Adjusting the share of Sb replaced by As to give Mg3Sb2 (P-3m1) a chosen band gap

The question here is at which share of Sb replaced by As the band gap of Mg3Sb2 (P-3m1) reaches 0.555 eV, within 0.040 eV. Calculations with r2SCAN in VASP 6.6.1 answer it. Keep in mind that we can only run the calculations at 0, 25, 50, 75 and 100 %, so the answer has to be one of those settings.

I started at 50 %, which gives 0.916 eV.
That is too high, and one run alone does not tell which way to go, so the second run is at 0 %. It gives 0.554 eV.
That is within the tolerance, so the search stops here.
An interpolation between the runs puts exactly 0.555 eV at about 0.1 %.